The task is to find, among 14 crystals of three elements, a crystal whose minimum direct gap is 5.44 eV within 0.20 eV. Each candidate is calculated in turn with GLLB-SC, using GPAW. It should be borne in mind that the atomic positions and cell shapes come from a prior relaxation with PBEsol. The table lists the candidates together with their mean atomic masses, which are already known.

```
candidate         structure  mean atomic mass (u)
Zn2BeS3                P3m1                 39.33
SiGeO4                 Cmmm                 27.45
Si2PbN4                Imma                 45.63
Si3Ge3Sn2                Cm                 67.45
MgZn2O3               I-4m2                 33.84
Al2InN3                P3m1                 35.13
AlIn2P3                P3m1                 58.26
BaTiO3     cubic perovskite                 46.64
MgGa2O4                Imma                 32.54
Si2P2S               Cmc2_1                 30.04
ZrHfS4                P-4m2                 66.33
WSnO5                Pmc2_1                 54.65
Si5GeC6                  Cm                 23.76
AlGaO3                  R3c                 28.94
```

Earlier results for crystals of three elements show that those with a higher mean atomic mass mostly have a smaller minimum direct gap. We use this to guide the choice.

1. The first candidate is BaTiO3, whose minimum direct gap comes out at 3.80 eV.
2. Too low, so a lower mean atomic mass is wanted. We take MgGa2O4 (32.54 u), which yields 5.04 eV.
3. A straight line through the last two results puts the target at a mean atomic mass of about 27.99 u. Of the candidates left, SiGeO4 (27.45 u) comes nearest, and it gives 5.37 eV.

So this is the crystal we were seeking, and no further candidates need be examined.